At which biaxial strain in the (001) plane does the density of CdGeS2 (I4/mcm) come to 3.906 g/cm³, within 0.010 g/cm³? This question is addressed by rev-vdW-DF2 calculations performed with VASP. Runs are available exclusively at 0, +1.2, +2.4 and +3.6 %, and no intermediate settings were examined.

Starting at 0 %, we obtain 3.991 g/cm³. The result to date is too high. It is established that stretching a crystal usually lowers its density, so the search continues with +1.2 %, for which a value of 3.901 g/cm³ is obtained. As this matches 3.906 g/cm³ within the tolerance, the procedure is complete after two runs.